# Which of the crystals of space group P31m has the effective hole mass we want

The question is which of 12 crystals of space group P31m has an effective hole mass of 0.324 mₑ, within 0.030 mₑ. I calculated the effective hole mass for one candidate at a time, with r2SCAN in VASP. Each candidate's band gap is known from earlier calculations, as follows:

| candidate | band gap (eV) |
|---|---|
| Zn3SiGe2C3S3 | 1.8 |
| Al3Ga3SbAs3P2 | 1.5 |
| AlGa3In2N6 | 1.7 |
| Cd5HgTe6 | 0.9 |
| Mg5ZnO6 | 3.7 |
| Al3Ga2BN6 | 3.9 |
| GeSn6C5 | 0.4 |
| Cd12Te2SeS9 | 0.6 |
| Zn6Cd6Te2SeS9 | 1.2 |
| Sc3Al3In5BN12 | 1.4 |
| Al3Ga3Sb2As3P | 1.2 |
| Mg5Cd6HgTe6S6 | 0.9 |

Earlier results tell us something about crystals of space group P31m. When the band gap is larger, the effective hole mass is mostly larger too. I relied on that. The search began with Mg5Cd6HgTe6S6. That gives 0.366 mₑ. Too high, so I picked Cd12Te2SeS9, whose band gap is smaller at 0.6 eV. Its result is 0.340 mₑ. So this is the crystal that meets 0.324 mₑ.